## Screening crystals of space group R-3c for a desired mean nearest-neighbour distance

Calculations with r2SCAN in GPAW are made for one candidate after another, to find which of 12 crystals of space group R-3c has a mean nearest-neighbour distance of 1.67 Å within 0.04 Å.

For all candidates the mean atomic mass is known in advance, as listed here.

| candidate | mean atomic mass (u) |
|---|---|
| MgSiO3 | 20 |
| LaNiO3 | 49 |
| AlF3 | 21 |
| LiNbO3 | 30 |
| TeSe3 | 91 |
| CdCO3 | 34 |
| AlBiO3 | 57 |
| TeO3 | 44 |
| TeS3 | 56 |
| Fe2S3 | 42 |
| V2O3 | 30 |
| Rh2S3 | 60 |

Within crystals of space group R-3c, earlier data show that crystals with a higher mean atomic mass mostly also have a larger mean nearest-neighbour distance. This is used to direct the search.

The search begins with LaNiO3. Its mean nearest-neighbour distance is calculated as 2.04 Å.

The value lies above the target. The next candidate has a lower mean atomic mass: LiNbO3, at 30 u, which gives 1.98 Å.

Since the result is too high, MgSiO3 is chosen next for its lower mean atomic mass of 20 u. The result is 1.69 Å.

The crystal therefore meets the requirement, and the search stops after three runs.